The aim of this search is the biaxial strain in the (0001) plane that brings the strain normal to the plane of GeSn2Te3 (P-3m1) to −1.144 % within 0.200 %. All runs use PBEsol in GPAW. For this question I am limited to the settings -2, -1, +1 and +2 %, and I cannot place runs between them.

At −2 % I get 1.875 %. The value so far was too high. Since a crystal that is stretched in a plane usually gets thinner across it, I moved to −1 %, on the side this points to, and obtained 0.936 %. The linear estimate from the last two runs is about +1.2 %. At +1 %, the nearest setting I can use, the result is −1.026 %. This meets the target within the tolerance, so I concluded the search after three runs.